The task is to find which of 9 sheets that contain iodine has a minimum direct gap of 1.0 eV, within 0.1 eV. The minimum direct gap is calculated for one candidate at a time with LDA in CP2K. The following table gives the mean nearest-neighbour distance for each candidate, as obtained in earlier calculations.

```
candidate,form,mean nearest-neighbour distance (Å)
Ag2IBr,single layer,2.732
BiSbI6,single layer,3.015
ZnHgI4,single layer,2.842
GeIBr,"turned 180°, I over Ge",2.848
CdI2,single layer,2.962
Cd2AsI,single layer,2.648
InI3,single layer,2.899
SbI3,single layer,3.007
Bi2PICl2,2 layers,2.726
```

The search is guided by a trend seen in earlier results for sheets that contain iodine. Those with a larger mean nearest-neighbour distance mostly also have a larger minimum direct gap.

The first candidate is GeIBr, and its minimum direct gap comes out as 2.1 eV. The target lies below this result, so the search continues with Cd2AsI, which has a smaller mean nearest-neighbour distance of 2.648 Å. It yields 0.3 eV. From a straight line through the last two points, the target should lie near a mean nearest-neighbour distance of 2.726 Å. Among the remaining candidates, Bi2PICl2 (2.726 Å) is closest, and it yields 1.0 eV. This crystal therefore meets the target of 1.0 eV, and the search is complete after three runs.